Goal: among 12 films that contain silicon, find one with an ionisation energy of 8.6 eV (tolerance 0.2 eV). Each candidate is calculated separately in VASP at the SCAN level. Geometries come from an earlier relaxation with PBEsol.

Listed here: band gap for every candidate, taken from earlier calculations.

| candidate | crystal structure | film | band gap (eV) |
|---|---|---|---|
| HfSiO4(010) | Cmmm | 13.0 Å | 1.95 |
| ZrSiC2(11-20) | R3m | 9.9 Å | 0.99 |
| SiGe(010) | Imm2 | 19.4 Å, H-capped | 0.55 |
| SiC(10-10) | P6_3mc | 10.7 Å, H-capped | 2.95 |
| SiGeSn2O8(100) | Cmm2 | 9.6 Å | 1.27 |
| SiGeO4(110) | I4_1md | 6.5 Å | 3.55 |
| Si2GeN4(100) | P2_1/m | 13.5 Å | 1.42 |
| SrSiN2(010) | P2_1/c | 10.9 Å | 2.49 |
| SiO2(0001) | P3_121 | 16.4 Å | 4.34 |
| Si3Sn(010) | Fmm2 | 19.2 Å, H-capped | 0.59 |
| CdSiN2(11-20) | R3m | 9.4 Å | 0.57 |
| Si5Ge(100) | Imm2 | 7.8 Å, H-capped | 1.44 |

For films that contain silicon, earlier results link a larger band gap with a higher ionisation energy in most cases. Candidates are picked with this in mind.

For CdSiN2(11-20), taken first, the ionisation energy is 5.1 eV. To bring the value up, SiC(10-10) is chosen (band gap 2.95 eV, larger). Result: 5.2 eV. The result is below target. Next comes SiO2(0001), whose band gap is larger at 4.34 eV, and it gives 8.7 eV. Match found. The search ends with this crystal.